To find out which share of Al replaced by In gives AlN (wurtzite) a density of 5.903 g/cm³, within 0.200 g/cm³, we carry out a series of PBEsol calculations in VASP. Calculations are available only at the following settings: 0, 25, 50, 75 and 100 %.

We begin at 50 % and obtain 5.507 g/cm³.

This is too low, and from one run alone we cannot tell which way to go. A second run at 0 % gives 3.253 g/cm³.

Going in the opposite direction, to 75 %, gives 6.284 g/cm³, since the last step had led away from the target.

No available setting reaches the target of 5.903 g/cm³ within the tolerance. The neighbouring settings 50 % and 75 % give results on either side of the target, but both fall outside it. The closest is 75 %, with 6.284 g/cm³. A straight line between the two results would reach the target at about 63 %.

For reference, all of the runs discussed so far are collected in the following table in the order in which they were made.

| share replaced (%) | density (g/cm³) |
|---|---|
| 50 | 5.507 |
| 0 | 3.253 |
| 75 | 6.284 |